Task: find the strain along [001] under uniaxial stress at which the volume per atom of BiO2 (P4_2/mnm) reaches 15.45 Å³, within 0.01 Å³. Calculations use r2SCAN in VASP. Results can be obtained only for 0, +1.2, +2.4 and +3.6 %.

Start at 0 %. Result: 15.41 Å³. It is known that stretching a crystal usually gives it more volume. The value is too low, so +2.4 % is the next setting. It gives 15.48 Å³. By a straight line through the last two results, the target lies at about +1.4 %. Closest setting: +1.2 %. It gives 15.45 Å³. The result is close enough to 15.45 Å³. The search ends here, after three runs.